We want the strain along [010] under uniaxial stress at which Zn3SeS2 (C222) has a volume per atom of 19.284 Å³, within 0.020 Å³. The calculations for this are done with PBE in Quantum ESPRESSO. For this question, the runs are limited to -2.4, -1.2, 0, +1.2 and +2.4 %. Other settings cannot be computed here.

We start at 0 % and get 19.165 Å³. Our result is too low, so we need to move the setting. We know that stretching a crystal usually gives it more volume. That points us to +1.2 %, which gives 19.272 Å³. We have hit the target of 19.284 Å³ closely enough, so no more runs are needed. In total the search took two runs.